The question is at which biaxial strain in its plane the band gap of Sn4TeSe3 (single layer) comes to 1.086 eV, within 0.009 eV. It was answered by calculations with LDA using PySCF 2.15.1. Before the present calculations, all structures had been relaxed using HSE06. Runs are restricted to the settings 0, +0.75, +1.5 and +2.25 %.

At 0 %, the first calculation yielded 0.951 eV.

Since the first run, at the outermost setting, gave too low a value, only one direction was left open. Accordingly, +1.5 % was examined next, and 1.081 eV was obtained.

This result is within the tolerance, so the search was concluded.